Sought: the strain along a shortest lattice vector under uniaxial stress that gives Ga6Te3Se2S (single layer) a film height of 4.84 Å ± 0.01 Å. Method: r2SCAN. Program: the unnamed code. Calculations are available only at 0, +1.5, +3 and +6 %.

Starting at 0 %, the value obtained is 4.88 Å. Run 1 was placed at a boundary setting and returned a value above the target. All remaining candidates lie on one side of it. The next run, at +3 %, returned 4.84 Å. At +3 %, with 4.84 Å, the target of 4.84 Å is met after two runs.